# Adjusting biaxial strain in the (0001) plane to reach a target density in MgS (P6_3mc)

The question is at which biaxial strain in the (0001) plane the density of MgS (P6_3mc) reaches 2.066 g/cm³, within 0.004 g/cm³. Calculations with LDA in SIESTA are used to answer it. No settings other than -2, -1, 0, +1 and +2 % could be computed in this series.

The initial run at +2 % returned 2.048 g/cm³. The present result is too low, and because stretching a crystal usually lowers its density, the appropriate side of the range is clear. The next run, at +1 %, returned 2.068 g/cm³. This result falls within the accepted tolerance around the target of 2.066 g/cm³. No further setting was tested.